## Determination of the shear strain between [100] and [010] required for a target mean nearest-neighbour distance in HfTi2NbN4 (P2/m)

The shear strain between [100] and [010] at which the mean nearest-neighbour distance of HfTi2NbN4 (P2/m) reaches 2.160 Å, within 0.001 Å, was determined from PET-OMat-S calculations performed with UPET. Runs can be performed only at the settings 0, +0.75, +1.5 and +2.25 %, and no intermediate values are accessible.

A first run at 0 % gave 2.163 Å.

The first run sat at the edge of the available settings and exceeded the target. The search therefore moved inward to +0.75 %, where the result was 2.160 Å.

This is within the tolerance, and the search was therefore ended.